# Searching crystals of two elements for a target effective hole mass

Here, 13 crystals of two elements are candidates. One of them should have an effective hole mass of 1.3 mₑ, within 0.1 mₑ. The candidates are calculated one by one with PBE, using FLEUR. The crystal structures were relaxed beforehand with r2SCAN. This is a different method.

The minimum direct gap of each candidate is known from earlier calculations. The values are listed below.

```
candidate,structure,minimum direct gap (eV)
RbBr,rock salt,4.29
NaBr,rock salt,4.22
AlP,zinc blende,3.25
CsI,CsCl type,3.88
BAs,zinc blende,3.28
Na2Te,antifluorite,2.09
GaAs,wurtzite,0.47
KBr,rock salt,4.43
AgI,zinc blende,1.34
CuI,zinc blende,1.18
NaCl,rock salt,5.21
LiBr,rock salt,5.05
HfO2,fluorite,3.83
```

The choice is guided by earlier results for crystals of two elements. In these, a larger minimum direct gap mostly went with a larger effective hole mass.

The search begins with LiBr. It gives 1.1 mₑ. Too low a value is found. Next comes NaCl, whose minimum direct gap is larger, at 5.21 eV. The result is 1.3 mₑ. This crystal is accordingly the one looked for, and no further crystals are examined.